Target: lattice parameter c of SnO (Cmc2_1) equal to 11.701 Å, tolerance 0.040 Å. Variable: pressure. Method: rev-vdW-DF2. Program: VASP. Runs are available only at the following settings: 0, 2, 4 and 6 GPa.

First run: setting 0 GPa, result 12.125 Å. Because pressure usually shortens the lattice parameters, and the value obtained so far is too high, the search moves to 2 GPa. This run gives 11.718 Å. This value lies within the tolerance around the target of 11.701 Å, so the search stops here.